Finding the strain along [001] under uniaxial stress that gives RuO2 (rutile) a chosen Drude plasma energy

We want to find the strain along [001] under uniaxial stress at which RuO2 (rutile) has a Drude plasma energy of 3.575 eV, give or take 0.005 eV. The runs use PBEsol in Quantum ESPRESSO. Only the settings -1, -0.5, 0, +0.5 and +1 % can be computed, and the search is restricted to these values.

The first run, at 0 %, gives 3.626 eV. The result lies above the target, but a single run says nothing about the direction. A second run at +0.5 % gives 3.602 eV.

Following a straight line through the last two runs leads to roughly +1.06 %. The closest available setting, +1 %, yields 3.578 eV. Since this is within the tolerance, we stop here.